### Al2CS (R3m): solving for the strain along [1-100] under uniaxial stress that yields a given volume per atom

This search looks for the strain along [1-100] under uniaxial stress that brings the volume per atom of Al2CS (R3m) to 15.84 Å³ within 0.01 Å³, using GPAW 26.7.0 with PBE. You can choose from -1, -0.5, 0, +0.5 and +1 %. Other settings cannot be run.

Running at 0 % first, we obtain 15.75 Å³. Running +0.5 % next gives 15.79 Å³. This setting was chosen because the value was too low and stretching a crystal usually gives it more volume. Drawing a straight line through the last two points puts the target near +1.13 %. We run at +1 %, the closest setting we can use, and get 15.84 Å³. The result falls within the tolerance, which completes the search.